## Reaching a wanted volume per atom in ZnSnO3 (R3c) by adjusting the biaxial strain in the (11-20) plane

The question for ZnSnO3 (R3c) is this: at which biaxial strain in the (11-20) plane does its volume per atom come to 11.499 Å³, within 0.010 Å³? Calculations with r2SCAN in VASP 6.6.1 will tell us. We should keep in mind that runs are possible only at -0.75, 0, +0.75 and +1.5 %.

We begin at +0.75 %, where the calculation yields 11.398 Å³. We know that stretching a crystal usually gives it more volume. With the current value too low, this points us toward +1.5 %, and the run there gives 11.494 Å³. Since this is within the tolerance of the target, the search ends at this point.